# Which thickness of a film with (11-20) faces gives CaAlSi (P-6m2) the wanted density of states near the Fermi level

For CaAlSi (P-6m2), the thickness of a film with (11-20) faces is varied until the density of states near the Fermi level reaches 1.148 states/eV per atom, within 0.030 states/eV per atom. Each value comes from PBEsol in VASP 6.6.1. Runs are restricted to 4.2, 6.3, 8.4 and 10.5 Å, and no other settings can be requested.

Starting at 8.4 Å, the result is 0.550 states/eV per atom.

This falls short of the target. A run at 4.2 Å is needed to see which way to go, and it yields 1.165 states/eV per atom.

The result lies within the tolerance, and the search ends after two runs.